The search covers 8 sheets that contain tellurium. The goal is a minimum direct gap of 0.5 eV, within 0.1 eV. Each candidate is calculated in turn with PBE+D3(BJ) in GPAW. The candidates and their mean nearest-neighbour distances from earlier calculations are listed in the table.

| candidate | form | mean nearest-neighbour distance (Å) |
|---|---|---|
| SbAsTe2S | 3 layers | 2.825 |
| W3TeS5 | single layer | 2.444 |
| SbAsTeSe2 | 3 layers | 2.775 |
| BiSb7Te12 | 2 layers | 3.017 |
| GaInTe2 | 3 layers | 2.690 |
| GaTe | parallel, Te over a hollow | 2.564 |
| Bi2Te3 | parallel, Te over Bi | 3.090 |
| Ga2In2TeSe3 | single layer | 2.547 |

Earlier results on sheets that contain tellurium give a trend. Where the mean nearest-neighbour distance is larger, the minimum direct gap is mostly smaller. The choice of candidate follows it. The first candidate is W3TeS5. Its minimum direct gap comes out at 1.8 eV. This is above the target. A candidate with a larger mean nearest-neighbour distance is needed, and BiSb7Te12 (3.017 Å) is chosen. It gives 0.4 eV. This crystal matches the target. The search ends after two runs.